The question is at which biaxial strain in the (001) plane the density of InSnTe2 (P4/mmm) comes to 6.73 g/cm³, within 0.01 g/cm³. It was answered by calculations with LDA using CP2K. Only the values -0.5, 0, +0.5 and +1 % can be sampled in the calculations.

At 0 %, the first calculation yielded 6.85 g/cm³. Because stretching a crystal usually lowers its density, a value that is too high indicates on which side the next setting should lie. Accordingly, +1 % was tried, with a result of 6.74 g/cm³. As this falls within the tolerance, no further settings were examined.